### Determination of the pressure that sets the density of NbC (rock salt)

Calculations with PBEsol in the unnamed code determine which pressure brings the density of NbC (rock salt) to 7.980 g/cm³, within 0.007 g/cm³. The available settings are restricted to 0, 1.5, 3 and 6 GPa.

The first run, at 1.5 GPa, gives 7.945 g/cm³. The current value is too low. Since pressure raises the density, the next run moves to 3 GPa, which gives 7.981 g/cm³. That lies within the tolerance, so no further run is needed. Total: two runs. Interpolation between the runs places an exact value of 7.980 g/cm³ at about 2.96 GPa.